This search looks for the biaxial strain in the (110) plane at which the maximum zone-centre phonon frequency without LO shift of ZnAl2Se4 (I-42m) equals 421.59 cm⁻¹, to within 0.60 cm⁻¹. All runs are done with HISS in the unnamed code. Only -2, -1, 0, +1 and +2 % are possible as settings for the runs.

The first setting is +1 %, and it gives 418.80 cm⁻¹.

The value is too low. With only one run the direction is unknown, so the next run is at 0 %. It gives 421.98 cm⁻¹. That lies within the tolerance around the target of 421.59 cm⁻¹. The search stops here.